Which of 10 crystals that contain hafnium has a mean nearest-neighbour distance of 2.15 Å, within 0.02 Å? The mean nearest-neighbour distance is calculated for one candidate at a time, with PET-OMat-S in UPET 0.3.1. The candidates and their known mean atomic mass are as follows.

| candidate | structure | mean atomic mass (u) |
|---|---|---|
| Hf4P4C | I4/mmm | 94.43 |
| HfAu2S3 | Cc | 111.44 |
| HfVN2 | P4/mmm | 64.36 |
| SrHfAl2O6 | Imm2 | 41.61 |
| HfZn2Ga | P4/mmm | 94.74 |
| Hf2SiPbO8 | Imm2 | 60.02 |
| HfMoP2 | Imm2 | 84.10 |
| Hf4Nb2C3N3 | Pm | 81.49 |
| Hf3Si2GeN8 | Pm | 55.45 |
| HfVCN | P4/mmm | 63.86 |

Earlier results for crystals that contain hafnium show that those with a higher mean atomic mass mostly have a larger mean nearest-neighbour distance. This guides the choice of the next candidate.

1. We begin with HfMoP2, which gives 2.51 Å.
2. Since the value lies above the target, Hf2SiPbO8 follows, with its lower mean atomic mass of 60.02 u. It yields 1.93 Å.
3. A linear estimate from the last two results suggests a mean atomic mass of about 69.15 u. The closest remaining candidate is HfVN2, at 64.36 u, which yields 2.18 Å.
4. From the last two results, a linear estimate places the target near a mean atomic mass of 63.84 u. HfVCN, with 63.86 u, is the nearest candidate left and gives 2.15 Å.

This agrees with the target of 2.15 Å within the tolerance, which identifies the crystal sought after four runs.